Target: an effective hole mass of 1.89 mₑ, within 0.02 mₑ, among 9 crystals that contain aluminium. Each candidate is calculated in turn with r2SCAN in GPAW 26.7.0. The table below lists the minimum direct gap of each candidate, taken from earlier calculations.

| candidate | structure | minimum direct gap (eV) |
|---|---|---|
| AlBSbP | P3m1 | 1.443 |
| Al2In4Sb3As3 | C2 | 0.629 |
| AlIn3N4 | Pc | 0.797 |
| AlGa2As2P | P3m1 | 1.559 |
| Al2GaBAs4 | Pmm2 | 1.074 |
| YScAlN3 | Pm | 1.001 |
| ScAlN2 | P-4m2 | 3.377 |
| YSc4Al2N7 | Cm | 1.567 |
| Al2GaSb2As | P3m1 | 0.660 |

As earlier results for crystals that contain aluminium show, a larger minimum direct gap usually means a larger effective hole mass. Candidates are chosen with this in mind.

1. AlGa2As2P was calculated first and gives 0.18 mₑ.
2. Too low. Moving to a larger minimum direct gap, the next candidate is ScAlN2 (3.377 eV), which gives 1.90 mₑ.

Target of 1.89 mₑ met. This crystal is the one the search was after.